This brief seeks the biaxial strain in the (0001) plane that brings the mean nearest-neighbour distance of ZnSnO3 (R3c) to 2.043 Å within 0.002 Å, using PBE in VASP. No settings other than 0, +1, +2 and +3 % are available for calculation.

A first run at 0 % yields 2.034 Å.

So far the value is too low. It is known that stretching a crystal usually moves its atoms apart. Accordingly, +1 % is tried next and gives 2.043 Å. That meets the target of 2.043 Å within the tolerance, and the search stops after two runs.